Determination of the biaxial strain in the (001) plane that gives Ti2TaMoSi4 (Pmm2) a prescribed mean nearest-neighbour distance

This entry determines the biaxial strain in the (001) plane at which Ti2TaMoSi4 (Pmm2) attains a mean nearest-neighbour distance of 2.624 Å, within a tolerance of 0.003 Å. The calculations use PET-OMAD-S and were run in UPET 0.3.1. The available settings are restricted to -1.5, -0.75, 0, +0.75 and +1.5 %, and no intermediate values can be computed.

A first calculation at 0 % yields 2.607 Å.

The value obtained so far is too low. Since stretching a crystal usually moves its atoms apart, the next run is made at +0.75 %, which gives 2.619 Å.

The previous step was in the correct direction but insufficient. Continuing to +1.5 % gives 2.632 Å.

The target of 2.624 Å lies between the results for the neighbouring settings +0.75 % and +1.5 %, but neither result is within the tolerance. The closer of the two is +0.75 %, with 2.619 Å. A straight line between the two results reaches the target at about +1.04 %.

The table below records each run in the sequence in which it was performed.

| strain (%) | mean nearest-neighbour distance (Å) |
|---|---|
| 0 | 2.607 |
| 0.75 | 2.619 |
| 1.5 | 2.632 |